### Finding the share of Na replaced by Li that gives NaRhO2 (R-3m) the wanted lattice parameter a

The question is simple to state: what share of Na replaced by Li gives NaRhO2 (R-3m) a lattice parameter a of 3.118 Å, to within 0.004 Å? Calculations with PET-OMAD-S in UPET provide the answer. For this question, I am limited to 0, 33.3, 66.7 and 100 %.

At 66.7 % the calculation gives 3.079 Å. The value is too low. With only one run I cannot tell in which direction to move, so I try 0 % next and obtain 3.120 Å. This is within the tolerance, so the search ends here.